**Selection by net spin moment per atom within a set of films that contain manganese**

Among 8 films that contain manganese, the crystal with a net spin moment per atom of 0.8 μB, within 0.1 μB, was searched for by calculating candidates individually with BLYP in SIESTA 5.4.2. All calculations were carried out on structures relaxed beforehand with PBEsol.

Values of density of states near the Fermi level for each candidate, taken from earlier calculations, are listed below.

| candidate | crystal structure | film | DOS within 0.2 eV of the Fermi level (states/eV per atom) |
|---|---|---|---|
| MnSi(001) | P2_13 | 6.7 Å | 0.571 |
| V2MnFe(110) | P4/mmm | 8.0 Å | 0.879 |
| Mn2CoNi(110) | P4/mmm | 4.0 Å | 1.310 |
| MnCoSi(100) | Pnma | 11.2 Å | 0.693 |
| MnFe3NiPt(110) | P4mm | 5.4 Å | 1.154 |
| MnFe6(100) | C2/m | 13.1 Å | 1.064 |
| MnCoNiPd(110) | Pmm2 | 4.2 Å | 1.074 |
| MnTe2(001) | Pa-3 | 6.3 Å | 0.469 |

Earlier data for films that contain manganese suggest that the density of states near the Fermi level and the net spin moment per atom vary together: where the density of states near the Fermi level is higher, the net spin moment per atom is mostly larger as well. The choice of candidates followed this pattern.

MnCoSi(100) was calculated first, with a net spin moment per atom of 1.2 μB. The result lies above the target. The next candidate, MnSi(001), has a lower density of states near the Fermi level (0.571 states/eV per atom) and gave 0.8 μB. As the value lies within the tolerance, this is the crystal sought, found after two runs.